# Crystals that contain titanium: matching a target density

Target: a density of 8.01 g/cm³, within 0.20 g/cm³. The candidates are 12 crystals that contain titanium. Their density is calculated one by one with r2SCAN in the unnamed plane-wave code. Known values of the mean atomic mass for the candidates are these.

| candidate | structure | mean atomic mass (u) |
|---|---|---|
| HfTiSi | P4/nmm | 85 |
| Ti2GaPt2Sb | I-42d | 113 |
| HfTi2C2N | I4mm | 52 |
| TiAlAg2 | Cmcm | 73 |
| BaCaHfTiO6 | F-43m | 50 |
| ZrHfTiN3 | Imm2 | 60 |
| TiGe2 | Fddd | 64 |
| Ti2AlW | P4/mmm | 77 |
| Ba4Hf2TiNbO12 | I4/mmm | 62 |
| TiTa2VC2 | P3m1 | 81 |
| Ti5SnC6 | C2/m | 36 |
| TiO2 | P2_1/c | 27 |

Among crystals that contain titanium, a higher mean atomic mass mostly goes with a higher density. Earlier results show this. The choice of candidate follows from it. The search starts with TiTa2VC2. The result is 10.42 g/cm³. The result is above the target. So a crystal with a lower mean atomic mass comes next: BaCaHfTiO6, at 50 u. It yields 6.35 g/cm³. That is too low. The next candidate has a higher mean atomic mass. It is TiAlAg2, with a mean atomic mass of 73 u. It gives 7.27 g/cm³. The value falls short. A higher mean atomic mass should help. Ti2AlW has 77 u and gives 7.91 g/cm³. It matches the target of 8.01 g/cm³. The search stops after four runs.